A target elastic constant C33 among crystals of four elements

Calculations with MACE-MPA-0 in MACE search 14 crystals of four elements for an elastic constant C33 of 162.52 GPa, within 10.00 GPa. One candidate is calculated at a time.

Earlier calculations provide the volume per atom of all candidates. They are collected in the table below.

```
candidate,structure,volume per atom (Å³)
Zn4Cd3HgSe8,R3m,26.9
FeCo3Cu3W,P-4m2,11.8
TaNb2Co8Mo,R3m,12.6
CuAgBi2O4,P-6m2,18.2
BaMgC2O6,R-3m,12.8
AlInBiP,P3m1,28.3
HfNbPb2O6,I4mm,14.5
Ba2ZrSnSe6,P4/mmm,30.4
ZrHf2MoO8,P-42m,11.3
CdCoNiGe,P4mm,13.8
Mg3Zn2CdSe6,P3m1,26.5
KLaCr2O6,P4/mmm,11.9
AlGaHgO4,R3m,11.8
ScInCu2O4,P-3m1,13.7
```

Earlier results for crystals of four elements suggest a rule. A larger volume per atom mostly comes with a lower elastic constant C33. Candidates were chosen with this in mind. The search starts with Zn4Cd3HgSe8. The result is 87.61 GPa. This is too low. A crystal with a smaller volume per atom is next. This is CuAgBi2O4, with a volume per atom of 18.2 Å³. It gives 165.22 GPa. This is the crystal that was looked for. No further crystals were checked.